# Finding the strain along [100] under uniaxial stress that gives Si5Ge6Sn (Cm) a chosen volume per atom

Using PET-OMAD-S in UPET, we vary the strain along [100] under uniaxial stress for Si5Ge6Sn (Cm) until its volume per atom comes to 21.96 Å³, within 0.03 Å³. Runs are possible only at the following settings: -2.4, -1.2, 0, +1.2 and +2.4 %.

Starting at 0 %, we get 22.28 Å³.

Our value is too high. It is known that stretching a crystal usually gives it more volume. Following that, we try -2.4 % and obtain 21.97 Å³.

This meets the target of 21.96 Å³ within the tolerance, so no further runs are needed. In total the search took two runs.